The search covers 14 crystals of two elements, and ends when a candidate with a minimum direct gap of 2.674 eV, within 0.200 eV, is found. Each HSE06+D3(BJ) calculation is done in the unnamed plane-wave code.

Each candidate's mean atomic mass is available beforehand and is given in the table.

```
candidate	structure	mean atomic mass (u)
SiS2	CdI2 type	30.7
SnO2	CdI2 type	50.2
ZrS3	P2_1/m	46.9
H5C7	P2_1	7.4
SnS2	P6_3/mmc	60.9
HgSe	P3_221	139.8
ZrO2	R-3m	41.1
HC2	P2_1/c	8.3
PdSe2	Fd-3m	88.1
V2O5	P2_1/m	26.0
SO2	Aea2	21.4
NiO2	CdI2 type	30.2
SnS2	R-3m	60.9
GaS	C2/m	50.9
```

Earlier results for crystals of two elements show that those with a higher mean atomic mass mostly have a smaller minimum direct gap, which guides the choice of candidate.

1. First, SnO2 is calculated: 3.862 eV.
2. The result exceeds the target, so a crystal with a higher mean atomic mass is needed. PdSe2, with 88.1 u, gives 0.939 eV.
3. Since this lies below the target, the next candidate is GaS, with a lower mean atomic mass of 50.9 u. It gives 2.679 eV.

This is the crystal being sought, so the search ends here.